The task is to find the thickness of a film with (10-10) faces at which LiC6 (P6/mmm) has a mean nearest-neighbour distance of 1.5088 Å, give or take 0.0030 Å. We use PBEsol in the unnamed code and try one setting after another. Only 3.7, 7.5, 11.2 and 14.9 Å are available as settings for the runs, and any answer must be chosen from among them.

At 3.7 Å, the starting point of the search, the result is 1.4649 Å.

Since the first run sat at the edge of the available settings and its value was too low, all remaining candidates lie on one side. Of these, 11.2 Å comes next, and it gives 1.5097 Å.

That result is close enough to the target, 1.5088 Å, and the search ends after two runs.